Adjusting biaxial strain in the (001) plane to reach a target in-plane stress in ZnFeAsCl (Cm)

Calculations with PBE+D3(BJ) in VASP are used to find at which biaxial strain in the (001) plane the in-plane stress of ZnFeAsCl (Cm) equals 0.8 GPa, within 0.2 GPa. Calculations are available only at -2.4, -1.2, +1.2 and +2.4 %.

The first run, at +2.4 %, gives 1.5 GPa.

The value found up to this point is too high. More stretching needs more tensile stress, so the search moves to -1.2 %, where the result is -0.8 GPa.

The last two runs, joined by a straight line, point to about +1.3 %. The nearest setting on offer is +1.2 %. It gives 0.8 GPa.

Since the value is now within the tolerance, no further runs are needed. The search took three runs in all.